Calculations with PET-OMAD-S in UPET 0.3.1 are used to locate the strain along [100] under uniaxial stress at which the volume per atom of WMoN2 (Imm2) reaches 10.03 Å³ to within 0.01 Å³. Runs are limited to -2, -1, 0, +1 and +2 %, and no intermediate settings are available.

The initial calculation at 0 % yields 9.99 Å³. So far the value is too low. It is known that stretching a crystal usually gives it more volume. The search therefore moves to +2 %, which gives 10.07 Å³.

From the last two runs, a linear estimate puts the target at roughly +1.0 %. The run at +1 %, the nearest available setting, gives 10.03 Å³. This agrees with the target of 10.03 Å³ within the tolerance, and the search ends after three runs.